One candidate at a time, the elastic constant C11 of 8 crystals of space group P3m1 that contain germanium is calculated with SevenNet-0 in SevenNet 0.13.0 until one comes to 72 GPa, within 5 GPa. Candidates and their volume per atom, from prior calculations:

| candidate | volume per atom (Å³) |
|---|---|
| NiPtGe3 | 16.44 |
| SiGe11 | 23.42 |
| Mg4GeSnO8 | 11.99 |
| GeSn6C5 | 18.07 |
| Si2Ge3Sn3 | 27.34 |
| Si3Ge5Sn2 | 24.76 |
| Ge11Sn | 24.85 |
| ZnIn6GeN8 | 15.03 |

For crystals of space group P3m1 that contain germanium, previous results link a larger volume per atom to a lower elastic constant C11 in most cases, which informs the next choice.

1. First calculated: ZnIn6GeN8, at 192 GPa.
2. This is too high, so the next candidate has a larger volume per atom: Si2Ge3Sn3, with 27.34 Å³. It gives 64 GPa.
3. The straight line through the last two results reaches the target at a volume per atom of about 26.57 Å³, and Ge11Sn (24.85 Å³) is closest among those left. It gives 55 GPa.
4. The result for Ge11Sn lies further from the target, although the volume per atom suggested otherwise. The search continues with this in mind. To bring the value up, SiGe11 is taken next, with a smaller volume per atom of 23.42 Å³. It gives 70 GPa.

The target value 72 GPa is met by this crystal, and the search stops.